Density of states near the Fermi level of PtMoTe4 (P-6m2) as a function of biaxial strain in the (0001) plane

At which biaxial strain in the (0001) plane does the density of states near the Fermi level of PtMoTe4 (P-6m2) come to 0.398 states/eV per atom, within 0.007 states/eV per atom? I used rev-vdW-DF2 calculations in VASP to find out. I can only run the calculation at the following settings: -2, -1, 0, +1 and +2 %.

I started at 0 %, which gives 0.450 states/eV per atom. The value is too high. With a single run the direction is not yet clear, so I tried +1 % next, which gives 0.497 states/eV per atom. Taking the last two runs and joining them by a straight line gives about -1.1 % for the target. Running -1 %, the closest available, gives 0.419 states/eV per atom. A straight line through the two latest runs points to about -1.5 %. The nearest available setting is -2 %, where I obtained 0.402 states/eV per atom. That result lies close enough to the target of 0.398 states/eV per atom, and the search stops after four runs.